The biaxial strain in the (110) plane at which GaN (zinc blende) reaches the wanted minimum direct gap

We looked for the biaxial strain in the (110) plane that brings the minimum direct gap of GaN (zinc blende) to 2.64 eV, with a tolerance of 0.04 eV, using G0W0@PBEsol in VASP. The structures we used were relaxed beforehand with a different method, r2SCAN. Only the settings 0, +1, +2 and +3 % were possible for the runs.

We started at +1 % and got 2.72 eV.

This is too high, and one run cannot tell us which way to go, so we tried +2 % next. It gives 2.51 eV. So the search ends without a match. The results for the neighbouring settings +1 % and +2 % bracket 2.64 eV, but both are outside the tolerance. We report +1 %, which is closest with 2.72 eV. A straight-line estimate between the two gives about +1.4 %.